Finding a target volume per atom among crystals of space group P4/mmm

The question was which of 13 crystals of space group P4/mmm had a volume per atom of 16.611 Å³, within 0.200 Å³. We calculated the volume per atom one candidate at a time, with PBE in Quantum ESPRESSO 7.5. For each candidate, the mean atomic mass was known in advance. The table gives it.

| candidate | mean atomic mass (u) |
|---|---|
| Ba3ZnP2O | 79 |
| AlPt | 111 |
| BaZnCd2O4 | 61 |
| MgCdO2 | 42 |
| RbLaZr2O6 | 50 |
| BaYCu2O5 | 48 |
| Zr2SeN | 69 |
| SrTi2PbO6 | 49 |
| ScTiN2 | 30 |
| ZrTiGe2O6 | 38 |
| CdCuO2 | 52 |
| Zn2AlCu3 | 58 |
| NiRuSi4 | 45 |

For crystals of space group P4/mmm, earlier data linked mean atomic mass and volume per atom. A higher mean atomic mass mostly came with a larger volume per atom. That guided which candidate we tried.

We started with SrTi2PbO6. It gave 12.347 Å³. This was too low. We picked Zr2SeN, with a higher mean atomic mass of 69 u. The result was 16.564 Å³. This was the one. It met the target of 16.611 Å³, and the search ended after two runs.